Using PBEsol in Quantum ESPRESSO, we will calculate the substitution energy of 12 carbon-doped crystals one by one until we find one at 3.73 eV, allowing a deviation of 0.10 eV.

From earlier calculations we already know the change in volume per atom of each candidate. The table lists them.

| candidate | crystal structure | defect | change in volume (%) |
|---|---|---|---|
| TaN | WC type | C-doped, cell of 36 atoms | 0.306 |
| HfN | rock salt | C-doped, cell of 32 atoms | 0.476 |
| CrB | Cmcm | C-doped, cell of 24 atoms | -0.638 |
| Zr2N | P4_2/mnm | C-doped, cell of 24 atoms | 0.732 |
| Ba3NaN | P6_3/mmc | C-doped, cell of 30 atoms | 0.769 |
| YSc2N3 | I4/mmm | C-doped, cell of 30 atoms | 0.780 |
| AlGaAsN | P3m1 | C-doped, cell of 36 atoms | -0.298 |
| Al3B5N8 | Cm | C-doped, cell of 32 atoms | 0.887 |
| V3Ga3N8 | P-6 | C-doped, cell of 28 atoms | 0.600 |
| MoN | P6_3/mmc | C-doped, cell of 32 atoms | 0.226 |
| Ti4NbN5 | C2/m | C-doped, cell of 30 atoms | 0.419 |
| Ti2TaWN4 | P3m1 | C-doped, cell of 32 atoms | 0.356 |

Earlier results for carbon-doped crystals show that those with a larger change in volume per atom mostly have a higher substitution energy. We can use this to guide the choice. We begin with C-doped Ti4NbN5. Its calculated substitution energy is 1.59 eV. This is too low, so a crystal with a larger change in volume per atom is taken next: C-doped YSc2N3, with 0.780 %. It gives 4.02 eV. From the last two results, a linear estimate points to a change in volume per atom of roughly 0.737 %. We try C-doped Zr2N, whose change in volume per atom of 0.732 % is nearest, and obtain 2.19 eV. That falls short, so the next candidate is C-doped Ba3NaN, with a larger change in volume per atom of 0.769 %. Its result is 2.83 eV. So far the search has not found a match. From the results and the rule that guided the search, the crystal we want should have a change in volume per atom between 0.769 % and 0.780 %, yet none of the remaining candidates falls in that range. The closest result came from C-doped YSc2N3, with 4.02 eV.